To find the biaxial strain in the (100) plane at which Mn2P2O7 (C2/m) had a density of 3.93 g/cm³, within 0.01 g/cm³, a series of LDA calculations was run in VASP. Only the settings -1, -0.5, 0, +0.5 and +1 % were available for the runs.

A first run was made at 0 % and gave 3.91 g/cm³. At this stage the result was too low. It is known that stretching a crystal usually lowers its density, so the search moved to -0.5 %. There the value was 3.93 g/cm³. This was within the tolerance, and the search ended there.